# Searching crystals of space group P4/mmm that contain aluminium for a target elastic constant C44

Among 10 crystals of space group P4/mmm that contain aluminium, we want the one that reaches an elastic constant C44 of 69 GPa, within 4 GPa. We compute the elastic constant C44 with PET-OMat-S in UPET, one crystal after another. Here is the formation energy for each candidate, taken from earlier calculations.

```
candidate   formation energy (eV/atom)
HfZn2Al                        −0.3181
LuAlN2                         −1.2819
Al4Ni2CuAg                     −0.3466
Mn6AlCuC2                      −0.1166
TiNbAl2Ni4                     −0.5324
GaAlN2                         −0.6291
Al4CoNiPt2                     −0.7737
AlSnAsSe                       −0.2148
TiAlPt2                        −0.9628
Al3Ga2Ni5                      −0.5350
```

We lean on a trend from earlier results. In crystals of space group P4/mmm that contain aluminium, the ones with a higher formation energy mostly show a lower elastic constant C44, and that tells us where to look.

We begin with TiNbAl2Ni4 and get 82 GPa.

Too high. We move to a higher formation energy and take Al4Ni2CuAg, whose formation energy is −0.3466 eV/atom. It gives 81 GPa.

That lands too high. We choose HfZn2Al, which has a higher formation energy of −0.3181 eV/atom, and get 70 GPa.

Here we find it: this is the crystal we are after.